Biaxial strain in the (110) plane needed for a given density of AlGaNi2 (P4/mmm)

This search looks for the biaxial strain in the (110) plane at which AlGaNi2 (P4/mmm) has a density of 7.592 g/cm³, within 0.007 g/cm³. Each run uses PET-MAD-S 1.6 in UPET. Runs are available only at -2, -1, 0, +1 and +2 %.

The first setting is 0 %. It gives 7.524 g/cm³.

The last result was too low. The next setting was chosen on the side indicated by a known effect. That effect is that stretching a crystal usually lowers its density. With -2 %, the value is 7.591 g/cm³. The target of 7.592 g/cm³ is reached within the tolerance. The search ends here after two runs.